The task is to find the share of Cr replaced by Al at which the net spin moment per atom of Cr2CdS4 (spinel) reaches 0.218 μB, within 0.030 μB. Calculations with PBE in the unnamed code answer it. Only 0, 25, 50 and 75 % can be used. Other settings are not available for runs.

At 25 %, the first calculation gives 0.643 μB. The value is above the target. One run does not show which way to go. So a second run is made at 50 %, giving 0.429 μB. A linear estimate from the last two runs points to about 75 %. The closest setting that can be used is 75 %. The result there is 0.214 μB. This lies within the tolerance. The search took three runs.